Candidates among crystals that contain zirconium for a chosen density

This entry records a search among 10 crystals that contain zirconium for one with a density of 3.869 g/cm³, within 0.100 g/cm³. Candidates are calculated one after another with PW91, using SIESTA 5.4.2. For each candidate, the mean atomic mass is known in advance:

| candidate | structure | mean atomic mass (u) |
|---|---|---|
| BaSrZr2O6 | Fm-3m | 50 |
| LiZr | P4/nmm | 49 |
| Ba2ZrO4 | I4/mmm | 61 |
| Sr2ZrNbO6 | P4/mmm | 46 |
| ZrN | NiAs type | 53 |
| ZrTi2SnO8 | Pmm2 | 36 |
| ZrHfCN | R3m | 74 |
| ZrTiO4 | R-3m | 34 |
| ZrAl5C6 | C2/m | 25 |
| ZrTiZn2O6 | C2/m | 37 |

Among crystals that contain zirconium, a higher mean atomic mass has mostly gone with a higher density in earlier results. The search uses this to pick the next candidate. Starting with ZrN, the result is 7.146 g/cm³. Since this lies above the target, the next candidate is ZrAl5C6, with a lower mean atomic mass of 25 u. It gives 3.904 g/cm³. This is the crystal that matches 3.869 g/cm³, so the search finishes here.